## Finding the pressure at which TiSi2 (Fddd) reaches a target change in volume per atom

This workflow looks for the pressure that brings the change in volume per atom of TiSi2 (Fddd) to -2.279 %, allowing a deviation of 0.300 %, and answers the question with PBEsol calculations in VASP 6.6.1. Calculations are limited to a fixed set of settings, namely 4, 8, 12 and 16 GPa.

At 8 GPa, the starting point, the result is -4.656 %.
The value lies below the target. Since one run alone does not reveal the direction, a second run is made at 16 GPa, which gives -8.387 %.
A straight line through the last two runs reaches the target at about 2.9 GPa. The nearest available setting is 4 GPa, which gives -2.468 %.
This meets the target within the allowed tolerance, and the search ends with three runs in total.